The aim is to find the pressure at which TiTaRu2 (P4/mmm) has a volume per atom of 14.514 Å³, to within 0.020 Å³. Calculations use PBEsol in Quantum ESPRESSO 7.5. Only the settings 0, 2, 4 and 8 GPa can be used.

The search begins at 0 GPa, which gives 14.753 Å³. So far the value is too high. We know that pressure lowers the volume per atom. The search therefore moves to 2 GPa and obtains 14.637 Å³. A linear estimate from the last two runs puts the target near 4.1 GPa. We run at 4 GPa, the closest setting, and get 14.528 Å³. That is close enough to 14.514 Å³. No further runs are needed.